Among 9 crystals of three elements, we seek one whose effective hole mass is 1.3 mₑ within 0.1 mₑ, calculating candidates one by one with optPBE-vdW in VASP 6.6.1.

Previous calculations provide the band gap for all of the candidates. These values are given below.

```
candidate	structure	band gap (eV)
Mg2TaN3	C2/m	1.2
Sc2TeSe2	R3m	0.5
Ca3PbF8	Pm-3m	5.1
SiSbTe3	R-3	0.5
SnPb3O6	R3	1.5
NbAlO4	P2_12_12	2.3
CsBaBr3	Pnma	4.3
W4Te5S3	Cm	0.8
Hf3SeS5	R3	1.1
```

For crystals of three elements, previous results indicate that the effective hole mass tends to be larger when the band gap is larger. This tendency informs which candidate is tried. Starting with NbAlO4, one obtains an effective hole mass of 1.6 mₑ. To lower the result, a candidate with a smaller band gap is needed, and SnPb3O6 (1.5 eV) is calculated next, giving 1.3 mₑ. This crystal therefore meets the requirement, and the search is complete.